The aim here is to find the pressure at which K (bcc) attains a volume per atom of 48.54 Å³, to within 2.00 Å³. The answer comes from calculations with PBE, run in the unnamed code. Calculations are available only at the following settings: 0, 0.7, 1.5, 3, 5, 7.5 and 10 GPa.

The search begins at 0 GPa, where the result is 73.58 Å³.

It is well established that pressure lowers the volume per atom. As the current result was too high, the setting 0.7 GPa was the sensible next choice, and it returned 63.62 Å³.

A linear estimate from the two most recent results points to roughly 1.76 GPa. The closest setting that can be used is 1.5 GPa, and it yields 57.02 Å³.

A straight line through the last two runs reaches the target at about 2.53 GPa. The nearest available setting is 3 GPa, which gives 49.60 Å³.

This meets the target within the tolerance, and four runs were needed in all.